The target is a density of 6.4 g/cm³, with a tolerance of 0.4 g/cm³. The candidates are 17 crystals that contain manganese. The density comes from PBEsol calculations in VASP, one crystal at a time.

Each candidate is listed below with its mean atomic mass, which is already known.

```
candidate	mean atomic mass (u)
MnAu2 (I4/mmm)	149.6
MnAl3 (Fm-3m)	34.0
Mn3Sb (Cu3Au type)	71.6
MnGa4 (Im-3m)	66.8
MnSn2 (I4/mcm)	97.5
MnZn (WC type)	60.2
MnSn3 (Cu3Au type)	102.8
MnBr2 (CdI2 type)	71.6
Mn3Sn (P6_3/mmc)	70.9
SrMn2P2 (P-3m1)	51.9
MnO (zinc blende)	35.5
MnS (rock salt)	43.5
CaMn2P2 (P-3m1)	42.4
MnO (wurtzite)	35.5
MnPt2 (CdI2 type)	148.4
MnSi (P2_13)	41.5
VMn (CsCl type)	52.9
```

Earlier data on crystals that contain manganese link the mean atomic mass to the density. A higher mean atomic mass there mostly means a higher density. This directs the search. The first run is for MnAl3. Its density is 4.2 g/cm³. The result is below the target. The next candidate should have a higher mean atomic mass. SrMn2P2, at 51.9 u, gives 4.9 g/cm³. A straight line through the last two results puts the target at a mean atomic mass of about 90.3 u. Of the candidates left, MnSn2 comes nearest, with 97.5 u. It gives 9.0 g/cm³. A linear estimate from the last two results gives a mean atomic mass of about 68.6 u. The closest remaining candidate is MnGa4, at 66.8 u. The result is 6.6 g/cm³. The search ends with this crystal, after four runs. Its result is within the tolerance.